Which of 10 crystals that contain barium has a transverse speed of sound of 2.8 km/s, within 0.1 km/s? The transverse speed of sound is calculated for one candidate at a time, with MACE-MPA-0 in MACE 0.3.16. The following table lists the candidates together with their volume per atom, taken from earlier calculations.

<table>
<tr><th>candidate</th><th>structure</th><th>volume per atom (Å³)</th></tr>
<tr><td>BaLi2MgAsPO8</td><td>P3</td><td>12.03</td></tr>
<tr><td>Ba3AlO5</td><td>I4/mcm</td><td>17.70</td></tr>
<tr><td>Ba3HfNb2O9</td><td>P4/mmm</td><td>14.52</td></tr>
<tr><td>BaPb5</td><td>P6/mmm</td><td>33.88</td></tr>
<tr><td>Ba2ZrNbO6</td><td>P4/mmm</td><td>14.87</td></tr>
<tr><td>BaSrCuO3</td><td>Pmmm</td><td>16.33</td></tr>
<tr><td>BaMg2As2</td><td>P-3m1</td><td>27.41</td></tr>
<tr><td>BaCaPd4As4</td><td>I4/mmm</td><td>20.75</td></tr>
<tr><td>Ba2TiSnO6</td><td>P4/mmm</td><td>13.83</td></tr>
<tr><td>Ba2GaSbO6</td><td>P4/mmm</td><td>13.88</td></tr>
</table>

Among crystals that contain barium, a larger volume per atom has mostly been found together with a lower transverse speed of sound in earlier results, and the selection was guided accordingly. For the first candidate, Ba2ZrNbO6, a value of 3.5 km/s is found. With the result too high, BaCaPd4As4 is taken next, as its volume per atom of 20.75 Å³ is larger. It gives 1.9 km/s. The straight line through the two latest results indicates a volume per atom of about 17.44 Å³. Among those left, Ba3AlO5, at 17.70 Å³, is nearest. It yields 1.8 km/s. Against expectation, Ba3AlO5 gives a value further from the target. The volume per atom thus does not account for everything, and further candidates are calculated. Since the value is too low, a candidate with a smaller volume per atom is chosen. BaSrCuO3 (16.33 Å³) gives 2.8 km/s. The target of 2.8 km/s is matched within the tolerance by this crystal, and the search was closed after four runs.